The mean nearest-neighbour distance of TaNbO5 (Cmcm) should come to 1.8719 Å, within 0.0020 Å. The question is which pressure achieves this, and PBE calculations in VASP 6.6.1 settle it. The calculations could be run only at 0, 2, 4 and 8 GPa.

The search begins at 0 GPa, which gives 1.9163 Å. The result is too high. Basic physics says that pressure usually brings the atoms closer together. This makes 4 GPa the sensible next setting. It returns 1.8974 Å. Drawing a straight line through the last two results points to about 9.4 GPa. The closest setting we can use is 8 GPa. It gives 1.8723 Å. It lies within the tolerance of the target. No further run is needed.

All of the calculations described so far appear below. They are listed in the order they were run.

| pressure (GPa) | mean nearest-neighbour distance (Å) |
|---|---|
| 0 | 1.9163 |
| 4 | 1.8974 |
| 8 | 1.8723 |